### Crystals of space group R-3m screened by mean nearest-neighbour distance

Here the question is which of 13 crystals of space group R-3m reaches a mean nearest-neighbour distance of 2.4491 Å, give or take 0.0300 Å. The mean nearest-neighbour distance is computed for one candidate at a time, with PBE+D3(BJ) in VASP. The table gives the known mean atomic mass of every candidate.

```
candidate,mean atomic mass (u)
Nb4C3,58.2
AgAsBr4,83.7
BiSbTe3,142.7
Mo4Se3,88.7
Al4Te3,70.1
LiZr4N4Cl4,43.8
TaS2,81.7
Ca2O,32.1
In4Te3,120.3
YCl,62.2
In2Bi2Te3,147.2
NbSe2,83.6
Au4Ge3,143.7
```

Among crystals of space group R-3m, a higher mean atomic mass has mostly gone with a larger mean nearest-neighbour distance in earlier results. This guides which candidate to try next.

The search begins with In2Bi2Te3, for which the mean nearest-neighbour distance is 3.0002 Å.

The result is too high. Going to a lower mean atomic mass leads us to Al4Te3 (mean atomic mass 70.1 u), with a result of 2.8464 Å.

Because the last result is too high, the next choice is Ca2O, a crystal with a lower mean atomic mass (32.1 u). It gives 2.4513 Å.

This crystal meets the target within the tolerance, and no further candidates need to be checked.